This study identifies, by calculation, the biaxial strain in the (0001) plane required for the strain normal to the plane of Ga2In5As6P (R3m) to equal −0.4 % within 0.1 %. All runs use PBEsol as implemented in VASP. The settings considered here are limited to -1.5, -0.75, +0.75 and +1.5 %.

At −1.5 %, the first run returns 0.9 %. The present value is too high. Because a crystal that is stretched in a plane usually gets thinner across it, the appropriate next setting is +0.75 %, and this yields −0.4 %. Agreement with −0.4 % is thus achieved within the tolerance, concluding the search after two runs.